Which of 13 crystals that contain chromium gives a formation energy of -1.7678 eV/atom? We accept results within 0.0800 eV/atom. Calculations use PBEsol in VASP, one candidate at a time. Earlier calculations give the mean nearest-neighbour distance of each candidate. The table below lists them.

| candidate | structure | mean nearest-neighbour distance (Å) |
|---|---|---|
| Ti5V3Cr16 | P-43m | 2.50 |
| NbCrB7C | Pm | 1.82 |
| CrWMo2B16 | P-1 | 1.85 |
| Cr2WB3 | Cmcm | 1.98 |
| VCrNi8 | P4/m | 2.45 |
| Li2CrCoO4 | C2/m | 1.96 |
| VCrB2 | Amm2 | 1.97 |
| CrF3 | R-3c | 1.90 |
| CrWO6 | P4/mbm | 1.84 |
| CrSiPb | C2 | 2.57 |
| Cr3Ge | Cu3Au type | 2.56 |
| Cr2AgTe4 | spinel | 2.68 |
| KLiCrCl6 | F-43m | 2.50 |

For crystals that contain chromium, earlier results link mean nearest-neighbour distance and formation energy. A larger mean nearest-neighbour distance usually means a higher formation energy. The choice follows that link.

Candidate 1 is VCrNi8. It gives -0.1108 eV/atom.

This is too high. So we pick a crystal with a smaller mean nearest-neighbour distance: CrWO6, at 1.84 Å. It gives -1.7357 eV/atom.

This crystal matches the target within the tolerance. The search is done.